Out of 16 crystals that contain selenium, we look for one with a density of 8.29 g/cm³, within 0.10 g/cm³, and compute the density one candidate at a time with PET-OMat-S in UPET 0.3.1.

We start with what we have, the mean atomic mass of every candidate:

```json
[
  {"candidate": "KMnSe2", "structure": "R3m", "mean atomic mass (u)": 62.99},
  {"candidate": "AgSe", "structure": "zinc blende", "mean atomic mass (u)": 93.42},
  {"candidate": "NaAsTeSe", "structure": "P3m1", "mean atomic mass (u)": 76.12},
  {"candidate": "AlAgSe2", "structure": "Pmn2_1", "mean atomic mass (u)": 73.20},
  {"candidate": "ZnCdSe2", "structure": "Pmc2_1", "mean atomic mass (u)": 83.93},
  {"candidate": "Zn5Se2S3", "structure": "R3m", "mean atomic mass (u)": 58.10},
  {"candidate": "HgPb3Se4", "structure": "R-3m", "mean atomic mass (u)": 142.26},
  {"candidate": "ZnCd5Se3S3", "structure": "P3m1", "mean atomic mass (u)": 80.04},
  {"candidate": "SnPb3Se4", "structure": "P4/mmm", "mean atomic mass (u)": 132.02},
  {"candidate": "ZnHgSe2", "structure": "P3m1", "mean atomic mass (u)": 105.98},
  {"candidate": "MnCu2SnSe2S2", "structure": "P-42_1m", "mean atomic mass (u)": 65.35},
  {"candidate": "NaLiAg2Se2", "structure": "P4mm", "mean atomic mass (u)": 67.27},
  {"candidate": "InTlSeS", "structure": "P4/mmm", "mean atomic mass (u)": 107.56},
  {"candidate": "Sn7TeSe6", "structure": "C2/m", "mean atomic mass (u)": 102.31},
  {"candidate": "ZnHgSe2", "structure": "R3m", "mean atomic mass (u)": 105.98},
  {"candidate": "ZnCd2Te2Se", "structure": "Imm2", "mean atomic mass (u)": 104.06}
]
```

Here the mean atomic mass helps us. For crystals that contain selenium, earlier results show that a higher mean atomic mass mostly means a higher density, so we pick candidates accordingly. We try ZnCd2Te2Se first and find 5.44 g/cm³. The result is below the target, so we go for a higher mean atomic mass. With HgPb3Se4, at 142.26 u, we get 8.27 g/cm³. Here we find it: this is the crystal we are after.